The search determines the biaxial strain in the (100) plane at which the effective hole mass of Si3Ge3N8 (Pm) reaches 1.587 mₑ to within 0.020 mₑ, using PBE+D3(BJ) calculations in CP2K. All structures are those obtained by prior relaxation with PBE. Results are available solely for -2.4, -1.2, 0, +1.2 and +2.4 %.

A first calculation at +1.2 % yields 1.144 mₑ. As the value is too low and the trend unknown, a second run at 0 % yields 1.196 mₑ. Continuing in the same direction to −2.4 % gives 1.583 mₑ. The result matches the target of 1.587 mₑ within the tolerance, so the search ends after three runs.